How the in-plane stress of K2PtBr4 (P4/mmm) depends on biaxial strain in the (001) plane: status of the search

This part concerns K2PtBr4 (P4/mmm). Using r2SCAN calculations in GPAW, I search for the biaxial strain in the (001) plane at which its in-plane stress is -0.7 GPa, give or take 0.1 GPa. My runs are restricted to -2, -1, +1 and +2 %.

At -1 % I get -0.3 GPa. The value so far was too high. Since more stretching needs more tensile stress, I moved to -2 %, on the side this points to, and obtained -0.7 GPa. This is within the tolerance, so I stopped the search after two runs.